Among 11 crystals that contain platinum, one with a band gap of 1.723 eV, within 0.100 eV, is sought. The band gap is obtained with HSE06 in VASP, one candidate per run. The crystal structures were relaxed with PBE before these calculations.

The candidates and their known mean atomic mass are as follows.

```
candidate      structure  mean atomic mass (u)
K2Pt4Se3S3            Cm                 99.30
YPtSb       half-Heusler                135.25
Na2PtO6              R-3                 37.45
LiPtClO6            P312                 37.05
PtS             P4_2/mmc                113.57
Hf3PtS8             R-3m                 82.25
TiPtGe      half-Heusler                105.19
MnPtSb      half-Heusler                123.93
Cs2PtF6            P-3m1                 63.88
CuPtSb      half-Heusler                126.80
Rb4PdPtF12          R-3m                 48.41
```

The candidates are crystals that contain platinum. For such crystals that contain platinum, earlier results link a higher mean atomic mass with a smaller band gap in most cases. The choice relies on this link.

The first calculation, for Na2PtO6, yields a band gap of 2.694 eV.

Since the value is above the target, a crystal with a higher mean atomic mass is chosen next. This is Cs2PtF6 (63.88 u), which gives 4.801 eV.

For Cs2PtF6, the result departs from the rule of thumb and moves away from the target. Factors besides mean atomic mass play a role here. The search proceeds. To bring the value down, YPtSb is calculated next, with a higher mean atomic mass of 135.25 u. It yields 0.660 eV.

Joining the two most recent results by a straight line indicates a mean atomic mass of about 116.93 u. Among those left, PtS (113.57 u) lies nearest and gives 1.661 eV.

This is within the tolerance. The search ends after four runs with this crystal.